### A search over the biaxial strain in the (0001) plane for a target density of YSc2N3 (P-3m1)

This search targets a density of 5.06 g/cm³ (within 0.01 g/cm³) for YSc2N3 (P-3m1) by varying the biaxial strain in the (0001) plane. All runs use PBE in Quantum ESPRESSO 7.5. For this question I was limited to -2.4, -1.6, -0.8 and 0 %.

The initial run at -0.8 % gives a value of 4.93 g/cm³. At this point my result was too low. It is known that stretching a crystal usually lowers its density, so the next setting I chose was -1.6 %, and it yielded 4.99 g/cm³. Following a straight line through the last two runs, the target should lie near -2.53 %. The nearest available setting, -2.4 %, gives 5.06 g/cm³. This matches the target of 5.06 g/cm³ within the tolerance, so I stopped the search after three runs.